**Adjustment of pressure toward a set mean nearest-neighbour distance for MgScSe2I (I-4m2)**

This search sought the pressure giving MgScSe2I (I-4m2) a mean nearest-neighbour distance of 2.6030 Å, within 0.0040 Å. All runs used r2SCAN with VASP. Runs were possible only at 0, 1.5, 3, 4.5 and 6 GPa.

The first run, at 0 GPa, gave 2.6708 Å.

The value so far was too high. Since pressure usually brings the atoms closer together, the next run used 1.5 GPa, which gave 2.6449 Å.

A linear estimate from the last two runs put the target near 3.9 GPa. The run at 4.5 GPa, the closest setting available, gave 2.6028 Å.

This was within the tolerance, and the search for 2.6030 Å ended after three runs.